# Picking a crystal from crystals of space group Cmcm that contain silicon to match a set density

I want to find, among 10 crystals of space group Cmcm that contain silicon, one with a density of 6.3 g/cm³ within 0.2 g/cm³. Each candidate is calculated separately with HSE06 in the unnamed code.

For every candidate the mean atomic mass is known beforehand:

```
candidate  mean atomic mass (u)
MoSi2                      50.7
ScSi2                      33.7
VSi2                       35.7
ZrSi2                      49.1
MgSiO3                     20.1
HfSi2                      78.2
TiSi2                      34.7
NbSi2                      49.7
HfCo2SiGe                  79.4
TaSi2                      79.0
```

Among crystals of space group Cmcm that contain silicon, a higher mean atomic mass has mostly gone with a higher density in earlier results, and this guides my choice.

1. My first choice is HfSi2, which gives 8.0 g/cm³.
2. To bring the value down I need a lower mean atomic mass, so I calculate MoSi2 (50.7 u) and find 6.3 g/cm³.

This is the crystal I was looking for, found after two runs.